Goal: one of 13 crystals that contain tellurium with a minimum direct gap of 2.0 eV, within 0.1 eV. Candidates are calculated singly with LDA in GPAW. Before these calculations, I relaxed the crystal structures with r2SCAN.

The candidates and their known mean atomic mass are as follows.

```
candidate     structure  mean atomic mass (u)
Mg3Te2Se           Imm2                    68
Pb2Sb2Te3S2          Cm                   123
Zn2Cd2TeSeS2       Amm2                    78
Ge2Sb2Te3S2          Cm                    93
Pb3TeSe2           Immm                   151
MgTe          NiAs type                    76
SrCaTe2          P4/mmm                    96
Zn6Te3Se2S         P3m1                    80
Zn6Te5S           P-4m2                    89
Pb4Te3Se         P4/mmm                   161
Sn2Sb2Te3S2          Cm                   103
MgTe          rock salt                    76
MgZnTe2            P3m1                    86
```

In earlier results for crystals that contain tellurium, the minimum direct gap mostly went down when the mean atomic mass went up. This guides the search.

For Zn6Te5S, the first candidate, the minimum direct gap comes out as 0.9 eV.

Below the target. A crystal with a lower mean atomic mass comes next, Mg3Te2Se with 68 u, giving 2.0 eV.

The result lies within the tolerance, so this crystal is the one sought.